# Determination of the strain along [1-100] under uniaxial stress at which Ga4TeSe3 (P6_3mc) attains a target band gap

The aim is to find the strain along [1-100] under uniaxial stress at which the band gap of Ga4TeSe3 (P6_3mc) equals 0.927 eV to within 0.008 eV. Calculations were performed with HSE06@PBE in GPAW. Atomic positions and cell parameters were taken from earlier relaxations with rev-vdW-DF2. Calculations are available only at 0, +0.5, +1 and +1.5 %.

The first run, at 0 %, gives 1.090 eV. A value that is too high at the very end of the range leaves only the settings on one side to be tried, and the search accordingly moved to +0.5 %, where the result was 1.039 eV.

A linear estimate based on the last two runs gives about +1.60 %. Of the available settings, +1.5 % is closest. It yields 0.930 eV. This is within the tolerance, and the search ends after three runs.

The following table lists all runs in chronological order.

| strain (%) | band gap (eV) |
|---|---|
| 0 | 1.090 |
| 0.5 | 1.039 |
| 1.5 | 0.930 |